For GeSnN2 (R-3m), we look for the pressure that brings the lattice parameter a to 3.3040 Å, to within 0.0020 Å, using PBE calculations in CP2K 2026.2. For this, the options are 0, 2.5, 5 and 7.5 GPa, with nothing outside that list.

The first run, at 0 GPa, gives 3.3535 Å. The current value is too high. It is known that pressure usually shortens the lattice parameters, so 2.5 GPa is the sensible next setting. It gives 3.3358 Å.

A straight line through the last two runs reaches the target at about 7.0 GPa. The nearest available setting is 7.5 GPa, which gives 3.3044 Å. That falls within tolerance, which finishes the search in three runs.